### Adjustment of the biaxial strain in the (001) plane to reach a chosen band gap for CdS (zinc blende)

At what biaxial strain in the (001) plane does the band gap of CdS (zinc blende) reach 0.85 eV, to within 0.01 eV? This is answered with a series of PBE calculations in CP2K 2026.2. Calculations can be carried out only at 0, +1.5, +3 and +4.5 %, so any answer is restricted to these settings.

The first run, at 0 %, gives 1.02 eV. The first run used a setting at the end of the available range, and its result was too high. Only settings on one side therefore remain, and the next to try is +1.5 %, which gives 0.93 eV. A linear estimate from the last two results puts the target at roughly +2.8 %, so the next run is at +3 %. It gives 0.85 eV. With this value inside the tolerance, the workflow finishes.